# Finding the pressure that gives NaSn2BiO6 (P4mm) a chosen lattice parameter c

The pressure is varied until the lattice parameter c of NaSn2BiO6 (P4mm), calculated with PBE in VASP 6.6.1, lies within 0.002 Å of 4.121 Å. Calculations are available only at 0, 1.5, 3 and 4.5 GPa.

The first run, at 4.5 GPa, gives 4.093 Å. So far the result is too low, and pressure usually shortens the lattice parameters. The search therefore continues with 1.5 GPa, giving 4.120 Å. That is close enough to 4.121 Å. The search needed two runs in all.